Calculations with PBEsol in SIESTA 5.4.2 are used to find, among 13 crystals that contain nickel, one whose formation energy is 0.1075 eV/atom within 0.0200 eV/atom. Candidates are taken one at a time. The table below gives the known mean atomic mass of each candidate.

```
candidate           mean atomic mass (u)
FeNiB (Ima2)                          42
InCoNi (P6_3/mmc)                     77
CoNiPtRu (Pmmm)                      103
MnNi (CsCl type)                      57
CoNiAs2 (Pnnm)                        67
Co5NiRu2 (P4/mmm)                     69
Mg2Co3Ni3C2 (Pmmm)                    43
NiPd2Si6 (Immm)                       49
Co3NiSn4 (R3)                         89
Al5NiCu4 (C2/m)                       45
MnNiP (P-62m)                         48
ZrNi3Si3Ge (Pm)                       53
NiGe (P6/mmm)                         66
```

Previous work on crystals that contain nickel shows that a higher mean atomic mass usually goes with a higher formation energy. Within crystals that contain nickel, this serves as a guide when choosing which candidate to calculate.

First, InCoNi is calculated, giving a formation energy of 0.2239 eV/atom. The value is too high. A crystal with a lower mean atomic mass is taken next, Co5NiRu2 (69 u), and gives 0.1218 eV/atom. This crystal matches the target within the tolerance and is the one sought.